Which of the 11 crystals of three elements has an effective electron mass within 0.080 mₑ of 1.351 mₑ? I calculated the candidates in turn with r2SCAN+D3(BJ), using the unnamed plane-wave code. These values refer to structures relaxed beforehand with PBE+D3(BJ). Listed here is the band gap of each candidate, as obtained in earlier calculations.

```
candidate	band gap (eV)
BiSbS3 (C2/m)	0.44
Ga3Te2Se (Cm)	1.10
In2TeSe (R3m)	0.42
AuBiBr4 (Cmmm)	0.78
Sc2H3Br3 (R32)	2.24
Sc2Br3F3 (R3)	3.43
Hf5Se3S7 (P3m1)	0.38
Sc2I3Br3 (R3)	2.39
Sn5Se3S7 (P3m1)	0.73
GaIn3Se4 (P3m1)	0.67
AuBiCl4 (Cmmm)	1.16
```

For crystals of three elements, previous results indicate that the band gap and the effective electron mass tend to rise together: where the band gap is larger, the effective electron mass is mostly larger as well. This informs the order of candidates. The first candidate is Ga3Te2Se, with a calculated effective electron mass of 0.236 mₑ. Too low, so Sc2I3Br3 was next, as its band gap of 2.39 eV is larger. The result was 2.134 mₑ. That is too high, so the next candidate should have a smaller band gap: AuBiCl4, at 1.16 eV. It gave 0.455 mₑ. That is too low, so the next candidate should have a larger band gap: Sc2H3Br3, at 2.24 eV. It gave 0.871 mₑ. After four runs, the search has not found a suitable crystal. The results and the guiding rule place the wanted band gap between 2.24 eV and 2.39 eV, yet no candidate left to try lies in that interval. The nearest value came from Sc2H3Br3, with 0.871 mₑ.